Using PET-OMAD-S in UPET, we search for the strain along [100] under uniaxial stress that gives BaZr3Pb2O9 (Amm2) a density of 7.276 g/cm³, within 0.006 g/cm³. The choice is limited to 0, +1, +2 and +3 %, because runs were possible only at these settings.

We start at 0 %, which gives 7.394 g/cm³. Up to this point the value was too high. It is known that stretching a crystal usually lowers its density, so the search moved to +1 % and obtained 7.355 g/cm³. A linear estimate based on the last two runs points to about +3.0 %. We therefore run at +3 %, the closest available setting, and obtain 7.275 g/cm³. This is within the tolerance, so the search ended after three runs.